The search is for one of 11 films that contain iron with a net spin moment per atom of 0.6 μB, give or take 0.1 μB. Each candidate is calculated in turn with LDA in VASP 6.6.1. The crystal structures were relaxed beforehand with PBEsol, a different method from the one used for these values. The table below collects the density of states near the Fermi level of each candidate, taken from earlier calculations.

```
candidate	crystal structure	film	DOS within 0.2 eV of the Fermi level (states/eV per atom)
Mn2FeNi(110)	P4mm	3.5 Å	1.38
FeSn(10-11)	–	8 Å, Sn at the surface	1.11
FePd(10-10)	NiAs type	9.3 Å	0.87
FeNi3Si4(001)	–	9 Å, Fe at the surface	0.54
Fe4Sn3Pb(10-11)	–	8 Å, Pb at the surface	1.09
FeB(001)	Pnma	5.9 Å	0.69
FeNi(100)	P4/nmm	7.3 Å	1.32
Fe3Si(110)	Fm-3m	3.9 Å	1.19
Fe2B(101)	I4/mcm	8.0 Å	0.94
AlFe(110)	CsCl type	4.0 Å	1.09
RbFeS2(001)	C2/c	7.2 Å	0.68
```

Past results for films that contain iron point the way, since a higher density of states near the Fermi level in these crystals has mostly come with a larger net spin moment per atom.

1. First up is Fe3Si(110), and its net spin moment per atom is 1.5 μB.
2. The value lies above the target. A crystal with a lower density of states near the Fermi level should help, so FePd(10-10) (0.87 states/eV per atom) is next, giving 1.6 μB.
3. FePd(10-10) breaks the rule of thumb. Its result lies further from the target, which shows that the density of states near the Fermi level alone does not decide the outcome. To bring the value down, the search turns to FeNi3Si4(001), which has a lower density of states near the Fermi level of 0.54 states/eV per atom. Its result is 0.0 μB.
4. The linear estimate from the last two results is a density of states near the Fermi level of about 0.66 states/eV per atom. That makes RbFeS2(001), with 0.68 states/eV per atom, the nearest remaining match, and it gives 0.6 μB.

That settles it: this crystal is the one we were after.